# Screening crystals that contain oxygen by band gap

Among 14 crystals that contain oxygen, one with a band gap of 4.5 eV, within 0.1 eV, is wanted. The calculations are done with r2SCAN+D4 in the unnamed plane-wave code, candidate by candidate.

Here are the candidates with their mean atomic mass, which is known in advance.

```
candidate	structure	mean atomic mass (u)
TiO2	Pbca	27
Li2ZrO3	C2/c	26
TiO2	I4_1/amd	27
ZrO2	Pnma	41
MgO	CsCl type	20
Ag2O3	Fdd2	53
BiVO4	I4_1/amd	54
SnO	Pmn2_1	67
BeSO4	I-4	18
In2O3	corundum	56
Sb2O3	Fd-3m	58
K2CO3	C2/c	23
V2O5	C2/c	26
Nb2O5	C2/m	38
```

The choice of candidate is guided by earlier results for crystals that contain oxygen, in which a higher mean atomic mass mostly came with a smaller band gap. For TiO2 (Pbca), the first candidate, the calculated band gap is 2.7 eV. That is too low. Moving to a lower mean atomic mass, we take BeSO4, whose mean atomic mass is 18 u. Its result is 8.0 eV. From a linear estimate, a mean atomic mass of about 24 u should hit the target. Of the remaining crystals, K2CO3 is closest at 23 u, and its result is 4.7 eV. The value lies above the target. We therefore choose a crystal with a higher mean atomic mass, namely Li2ZrO3 (26 u), which gives 4.5 eV. Since this is close enough to 4.5 eV, we have found the crystal and stop here after four runs.